### Tuning the density of states near the Fermi level of ThHg2 (P6_3/mmc) by biaxial strain in the (10-10) plane

For ThHg2 (P6_3/mmc) I look for the biaxial strain in the (10-10) plane that brings the density of states near the Fermi level to 0.36 states/eV per atom within 0.02 states/eV per atom. The runs are LAK calculations done in VASP. The structures used here had been relaxed beforehand with r2SCAN, not with the method of the calculations themselves. Calculations can be done at -3.6, -2.4, -1.2 and 0 % and at no other settings.

The run at 0 % comes first and gives 0.27 states/eV per atom.
The first run used a setting at one end of the available range, and its result was too low. Only the settings on one side of it are left, so I run -2.4 % next. It gives 0.31 states/eV per atom.
I keep going the same way, to -3.6 %, since the last step did not go far enough. It yields 0.39 states/eV per atom.
The target of 0.36 states/eV per atom lies between the results for -3.6 % and -2.4 %, which are neighbouring settings, but neither result is within the tolerance. The closest is -3.6 %, with 0.39 states/eV per atom. A straight line between the two results reaches the target at about -3.1 %.